# Finding the right pressure for the lattice parameter a of ZrHfN2 (P4/mmm)

For ZrHfN2 (P4/mmm), we want a lattice parameter a of 3.1871 Å (within 0.0020 Å) and ask which pressure gives it. Calculations with PBEsol in VASP were used to find out. Only the settings 0, 3, 6 and 9 GPa were possible for the runs.

We started at 0 GPa and got 3.1990 Å.

So far the value is too high. We know that pressure usually shortens the lattice parameters, so the next step was 6 GPa, which gave 3.1772 Å.

From a straight line through the last two runs we expect the target at about 3.3 GPa. The nearest setting is 3 GPa, giving 3.1879 Å.

This is close enough to 3.1871 Å, and we are done after three runs.